This section asks which of 12 crystals of the NiAs type reaches a longitudinal speed of sound of 6.40 km/s, to within 0.10 km/s. Candidates are calculated one by one with r2SCAN in VASP 6.6.1. The mean nearest-neighbour distance of each candidate is known from earlier calculations. The following table lists these values.

```
candidate  mean nearest-neighbour distance (Å)
NbSe                                    2.6411
AlAs                                    2.6243
GaAs                                    2.6747
NiSe                                    2.4851
SiGe                                    2.6169
PdTe                                    2.8099
IrPb                                    2.7823
AuPb                                    2.9120
HfSe                                    2.7215
AlN                                     2.0327
WN                                      2.1824
TaN                                     2.2346
```

Within crystals of the NiAs type, earlier results show a trend. Those whose mean nearest-neighbour distance is larger mostly have a longitudinal speed of sound that is lower. This trend guides which candidate is taken next.

The first candidate is IrPb. Its longitudinal speed of sound comes out as 3.70 km/s. Since the result is too low, NiSe is chosen next for its smaller mean nearest-neighbour distance of 2.4851 Å. It yields 4.55 km/s. A result that is too low calls for a smaller mean nearest-neighbour distance. The candidate TaN has 2.2346 Å. It yields 6.45 km/s. TaN meets the target of 6.40 km/s with 6.45 km/s. The search ends after three runs.